**Biaxial strain in the (001) plane and the density of ZrHfCo4Si4 (C2/m)**

The aim is to find the biaxial strain in the (001) plane for which ZrHfCo4Si4 (C2/m) has a density of 7.840 g/cm³, to within 0.010 g/cm³. Calculations with PET-OMat-S, carried out in UPET 0.3.1, serve this purpose. Results can be obtained at -2.4, -1.6, -0.8 and 0 %, and at no other settings.

At 0 %, the first run produces a value of 7.623 g/cm³.

It is known that stretching a crystal usually lowers its density. As the value at this stage is too low, the search proceeds to -0.8 %, which gives 7.696 g/cm³.

A straight line through the last two runs reaches the target at about -2.38 %. The nearest available setting is -2.4 %, which gives 7.844 g/cm³.

The target is thereby reached within the tolerance, and the search closes after three runs.